### Screening crystals of space group Pmm2 for a specified effective electron mass

Target: an effective electron mass of 1.198 mₑ ± 0.030 mₑ. Candidates: 8 crystals of space group Pmm2. Method: r2SCAN+rVV10, VASP, one candidate per run. The crystal structures had been relaxed beforehand with PBE.

The minimum direct gap of each candidate is known from earlier calculations and is listed below.

| candidate | minimum direct gap (eV) |
|---|---|
| Mg3CdTe3S | 1.948 |
| Zn3CdTe3S | 0.974 |
| Ba3ZrTi2O9 | 2.949 |
| CdPb3Te3S | 1.028 |
| KHf2BiO6 | 3.651 |
| KSn2BiO6 | 2.424 |
| CdHgPCl | 1.472 |
| BaSrZr2O6 | 4.034 |

The choice is guided by earlier results for crystals of space group Pmm2: in most of them, a larger minimum direct gap is accompanied by a larger effective electron mass.

The first candidate is Mg3CdTe3S, and its effective electron mass comes out at 0.206 mₑ. This is too low, so a crystal with a larger minimum direct gap is taken next: KHf2BiO6, with 3.651 eV. It gives 1.211 mₑ. That identifies the crystal in question, and the search stops here.